The aim is to determine the pressure at which the mean nearest-neighbour distance of MnBr2 (C2/m) reaches 2.666 Å to within 0.001 Å. The question is addressed through calculations with rev-vdW-DF2 in VASP 6.6.1. Runs were possible at 0, 0.5, 1 and 1.5 GPa only, and the discussion below is confined to these settings.

At 0 GPa, the initial calculation yields a value of 2.673 Å. At 1 GPa, the calculation gives 2.659 Å. This setting was selected because the preceding value was too high and because pressure usually brings the atoms closer together. A straight line through the last two results reaches the target at about 0.50 GPa. The nearest available setting is 0.5 GPa, which gives 2.666 Å. The deviation from the target is within the tolerance. The search is accordingly complete after three runs.